# The pressure required for a chosen Debye temperature in MoSi2 (I4/mmm)

In this exercise, the pressure is varied until the Debye temperature of MoSi2 (I4/mmm) equals 700.6 K within 1.0 K. The values are calculated with PET-OMAD-S using UPET 0.3.1. Calculations are available only at the following settings: 0, 1.5, 3, 4.5 and 6 GPa.

At 0 GPa, the initial run gives 693.5 K. The first run was placed at one end of the range of settings, and its result came out too low. Only settings on one side are left to try, so the search moves to 1.5 GPa, which gives 700.0 K. This agrees with the target within the tolerance, and the search concludes.